Tuning the mean nearest-neighbour distance of NiCu (P-6m2) through the biaxial strain in the (0001) plane

This page records a search for the biaxial strain in the (0001) plane that gives NiCu (P-6m2) a mean nearest-neighbour distance of 2.4419 Å, within 0.0040 Å. All runs were made with MEAM in LAMMPS. Runs can be performed at the following settings only: -3, -2, -1 and 0 %.

A first run at 0 % gives 2.5118 Å. It is known that stretching a crystal usually moves its atoms apart. With the current value too high, the search was therefore moved to −1 %, which gave 2.4918 Å. The last two runs are joined by a straight line, which meets the target at about −3.5 %. The nearest setting, −3 %, gives 2.4415 Å. The result lies close enough to the target, and no further runs are needed. In total, three runs were made.

A complete list of the runs described above is given in the following table, in order of execution.

```
strain (%)  mean nearest-neighbour distance (Å)
0                                        2.5118
−1                                       2.4918
−3                                       2.4415
```